Our question: at what biaxial strain in the (0001) plane does the strain normal to the plane of ScGaN2 (R-3m) reach 0.477 %, within 0.050 %? We answer it with LDA calculations in SIESTA. The answer must come from the settings we can actually run. Those are -1, -0.5, +0.5 and +1 %, and only those.

We start at +0.5 %. The result is −0.245 %. Physics tells us that a crystal that is stretched in a plane usually gets thinner across it. The value is too low, so we step to −0.5 %. The result is 0.239 %. A linear estimate from the last two runs puts the target near −0.99 %. We take the closest setting we have, −1 %. The result is 0.483 %. That meets the tolerance. No further runs are needed.